Which biaxial strain in the (0001) plane gives ScGaO3 (R3c) a minimum direct gap of 3.236 eV? We accept results within 0.020 eV. The calculations use GPAW with PW91. The atomic positions and cells had been relaxed with PBE before these runs. Only a fixed set of settings can be used. These are -2, -1, 0, +1 and +2 %.

Our first calculation is at +1 %. It yields 3.417 eV.

The result is too high, and one run cannot tell us which way to move. At +2 % we get 3.238 eV.

That is within the tolerance, so the search stops here.